The aim is to find the thickness of a film with (100) faces at which ZrVSi (P4/nmm) attains a mean nearest-neighbour distance of 2.5434 Å, to within 0.0020 Å. Calculations with PET-MAD-S 1.6 in UPET provide the answer. We restrict the runs to 3.7, 5.5, 7.4 and 9.2 Å, and no intermediate settings are computed.

At 5.5 Å, the first calculation yields 2.5633 Å.

We need a second point to find the direction, as the result is too high. At 7.4 Å, the calculation yields 2.5705 Å.

The last step goes the wrong way, so the next run lies on the other side, at 3.7 Å, and gives 2.5442 Å.

The value now falls within the tolerance, which ends the search after three runs.

The table below lists every run described above, in the order in which it was made.

| thickness (Å) | mean nearest-neighbour distance (Å) |
|---|---|
| 5.5 | 2.5633 |
| 7.4 | 2.5705 |
| 3.7 | 2.5442 |